At which biaxial strain in the (001) plane does the minimum direct gap of Sr2HfTiO6 (I4/m) come to 2.99 eV, to within 0.02 eV? Calculations with revPBE in SIESTA 5.4.2 are used to find out. Geometry relaxation had been carried out with PBEsol and was not repeated here. Only the settings -3, -1.5, 0, +1.5 and +3 % can be run.

The search starts at 0 %, with a result of 2.81 eV. The value lies below the target. To fix the direction, a further run at +1.5 % is made. It gives 2.71 eV. A linear estimate from the last two points puts the target near -2.7 %. The run at -3 %, the closest available setting, gives 2.98 eV. This meets the target of 2.99 eV within the tolerance, and the search stops here.